### Setting the mean nearest-neighbour distance of CuPN2 (I-42d): a search over thickness of a film with (110) faces

CuPN2 (I-42d): the thickness of a film with (110) faces is sought at which the mean nearest-neighbour distance equals 1.707 Å within 0.002 Å. Runs use r2SCAN in VASP 6.6.1. The available settings are limited to 4.6, 6.2, 7.7 and 9.3 Å.

The search begins at 6.2 Å, with a result of 1.696 Å. This is below the target. To find which way to go, a second run follows at 7.7 Å. It gives 1.707 Å. The result lies within tolerance. Total: two runs.